Target: mean nearest-neighbour distance of FeCu6GeS8 (F-43m) equal to 2.217 Å, within 0.001 Å. The biaxial strain in the (001) plane needed is found from PBEsol calculations in GPAW. Only the settings -2.4, -1.6, -0.8 and 0 % are available for calculation.

The first run is made at 0 %. Result: 2.225 Å. Because stretching a crystal usually moves its atoms apart, and the value obtained so far is too high, the search was moved to -0.8 %. This run gave 2.222 Å. The linear estimate is about -2.13 %. Nearest setting: -2.4 %. Result: 2.217 Å. The result lies within the tolerance of the target, so the search was ended after three runs.